The biaxial strain in the (001) plane giving a maximum zone-centre phonon frequency without LO shift of 454 cm⁻¹ ± 1 cm⁻¹ for SiGe (zinc blende) is sought. Runs are made with Tersoff in LAMMPS. Runs are possible only at the following settings: -0.75, 0, +0.75 and +1.5 %.

A first run at +0.75 % gives 445 cm⁻¹.

The value is below the target. A second run at +1.5 % is made to find the direction and gives 444 cm⁻¹.

Since the last step was in the wrong direction, the next run is at 0 %: 447 cm⁻¹.

Not far enough yet. The next run is at -0.75 %: 454 cm⁻¹.

The value is within the tolerance, and the search was stopped here, after four runs.